## Which of the crystals that contain oxygen has the wanted minimum direct gap

This page tracks a search among 15 crystals that contain oxygen. The goal is a minimum direct gap of 3.43 eV, give or take 0.20 eV. Candidates are calculated one by one with PBEsol in VASP 6.6.1.

The formation energy of every candidate is already known from earlier calculations. Here they are.

\begin{tabular}{lrr}
\hline
candidate & structure & formation energy (eV/atom) \\
\hline
HfGe3O8 & Immm & -2.181 \\
LiTa2CuO6 & R3 & -2.437 \\
PtO2 & Pnnm & -0.609 \\
LaLuSi2O7 & C2 & -3.289 \\
Zn3Al2O6 & R3m & -2.169 \\
La2Ti2O7 & Fd-3m & -3.412 \\
TiSiO4 & P-42\_1m & -2.900 \\
HfGeO4 & P2/c & -2.620 \\
Na2SeO4 & Cmcm & -1.403 \\
BaNa2MgP2O8 & P-3m1 & -2.673 \\
SnSO & P2\_13 & -0.889 \\
La4SeSO4 & P2/m & -3.208 \\
TiGeO3 & R-3 & -2.367 \\
TiGe2SnO6 & P4mm & -1.760 \\
ZrSi3O8 & C2/m & -2.853 \\
\hline
\end{tabular}

We pick candidates using earlier results for crystals that contain oxygen. In that group, a higher formation energy mostly means a smaller minimum direct gap.

1. We start with LaLuSi2O7. The result is 4.65 eV.
2. The result is above the target. The next candidate should have a higher formation energy. We take HfGeO4, whose formation energy is −2.620 eV/atom, and get 3.63 eV.

This crystal matches the target within the tolerance. The search is done.